Searching crystals of space group Cm for a wanted mean nearest-neighbour distance

We looked for a crystal among 13 crystals of space group Cm whose mean nearest-neighbour distance is 1.964 Å, with a tolerance of 0.030 Å. Each candidate was calculated in turn with PET-OMat-S in UPET. For every candidate the mean atomic mass is already known, and we list it here.

```
candidate    mean atomic mass (u)
Mg2ZnHgSe4                  78.81
Co3NiRuSi10                 41.16
Ga3InO6                     42.00
Cd6Te5Se                   115.95
PtTeS                      118.25
Si3Ge5                      55.93
Ge2SnTe3                   107.80
Zr2HfTiN4                   58.10
Al4As3P                     45.46
AlInBSb3                    86.32
Al6SbN5                     29.47
Sc2GaInS6                   46.68
MgMnS2                      35.84
```

To pick candidates, we used a trend from earlier results for crystals of space group Cm. There, a higher mean atomic mass mostly comes with a larger mean nearest-neighbour distance. For MgMnS2, our first candidate, we get a mean nearest-neighbour distance of 2.597 Å. The result is too high. Al6SbN5, with a mean atomic mass of 29.47 u, is a candidate with a lower mean atomic mass, and it gives 1.958 Å. That is close enough, so this is the one.